## Locating a chosen density of states near the Fermi level within crystals that contain tungsten

To find which of 11 crystals that contain tungsten has a density of states near the Fermi level of 0.387 states/eV per atom within 0.020 states/eV per atom, I calculated the candidates one by one with r2SCAN in Quantum ESPRESSO. The structures used here are those obtained from an earlier relaxation with PBEsol.

The mean atomic mass of each candidate is already known and is listed in the following table.

| candidate | structure | mean atomic mass (u) |
|---|---|---|
| HfW2CN2 | P-3m1 | 97.7 |
| WMoN2 | P3m1 | 77.0 |
| Re2W | P-3m1 | 185.4 |
| WN | C2/m | 98.9 |
| TiWN | P3m1 | 81.9 |
| WMo3 | P4/mmm | 117.9 |
| RuWO5 | Amm2 | 52.1 |
| WN | WC type | 98.9 |
| WC | WC type | 97.9 |
| Re2W | Fmmm | 185.4 |
| VWN2 | P-3m1 | 65.7 |

I picked the next candidate using a trend seen in earlier results for crystals that contain tungsten, where those with a higher mean atomic mass mostly also have a higher density of states near the Fermi level. The density of states near the Fermi level of WMo3, the first candidate, is 0.479 states/eV per atom. Because this is too high, I picked WN (WC type) next, with a lower mean atomic mass (98.9 u). The calculation yields 0.498 states/eV per atom. The result for WN (WC type) moved away from the target, contrary to the rule of thumb, so the mean atomic mass is clearly not the only factor. I continued the search from here. Since the result exceeds the target, the next candidate has a lower mean atomic mass. I took WMoN2 (77.0 u) and obtained 0.323 states/eV per atom. A linear estimate from the last two points gives a mean atomic mass of about 85.0 u, so I chose TiWN, whose mean atomic mass of 81.9 u is the nearest among the remaining candidates. This gives 0.390 states/eV per atom. For TiWN, I obtain 0.390 states/eV per atom, which satisfies the target after four runs.